The task is to find the strain along [100] under uniaxial stress at which Si7Sn (Cm) has a minimum direct gap of 0.36 eV, to within 0.01 eV. Calculations with r2SCAN, run in VASP 6.6.1, are used for this. For this question, the available settings are 0, +1.5, +3 and +4.5 % only.

At 0 %, the starting point, the result is 0.59 eV. An extreme setting was used first, and the value it produced is above the target. Because no setting lies further out, the search proceeds inward to +1.5 %, which gives 0.54 eV. Since the last step did not go far enough, the search proceeds to +3 %, where the result is 0.47 eV. The last two results, joined by a straight line, meet the target at about +5.4 %. At +4.5 %, the available setting closest to this, the result is 0.37 eV. The target is reached within the tolerance after four runs, and the search ends here.